## Matching a required minimum direct gap within crystals that contain chlorine

Goal: pick, from 13 crystals that contain chlorine, a crystal with a minimum direct gap of 1.613 eV within 0.200 eV. The minimum direct gap comes from HSE06@PBE runs in GPAW, one candidate at a time. A prior rev-vdW-DF2 relaxation fixes the structures used here. The following table gives the mean atomic mass of every candidate.

<table>
<tr><th>candidate</th><th>mean atomic mass (u)</th></tr>
<tr><td>LiCl (I4/mmm)</td><td>21.2</td></tr>
<tr><td>GeSnPCl (Pmn2_1)</td><td>64.4</td></tr>
<tr><td>CaCl2 (R-3m)</td><td>37.0</td></tr>
<tr><td>CdPtCl6 (R-3m)</td><td>65.0</td></tr>
<tr><td>K2ICl (Amm2)</td><td>60.1</td></tr>
<tr><td>ClF3 (Cmc2_1)</td><td>23.1</td></tr>
<tr><td>AgBiNCl (R3m)</td><td>91.6</td></tr>
<tr><td>HCl (Cmc2_1)</td><td>18.2</td></tr>
<tr><td>SnCl2 (Pnma)</td><td>63.2</td></tr>
<tr><td>InCl (Cmcm)</td><td>75.1</td></tr>
<tr><td>BiSCl (P6_3mc)</td><td>92.2</td></tr>
<tr><td>BiTeCl (P6_3mc)</td><td>124.0</td></tr>
<tr><td>AgBiTeCl2 (Cmcm)</td><td>103.1</td></tr>
</table>

The choice draws on earlier results for crystals that contain chlorine: where the mean atomic mass is higher, the minimum direct gap is mostly smaller.

The first calculation, for BiSCl, returns a minimum direct gap of 2.284 eV.

That is too high, so the next candidate has a higher mean atomic mass: AgBiTeCl2, at 103.1 u. It gives 2.616 eV.

AgBiTeCl2 breaks the rule of thumb and moves the value away from the target. Other factors besides mean atomic mass clearly matter, so the search proceeds. To bring the value down, we pick a crystal with a higher mean atomic mass, BiTeCl at 124.0 u. It gives 1.735 eV.

That value meets the target, which identifies this crystal and ends the search.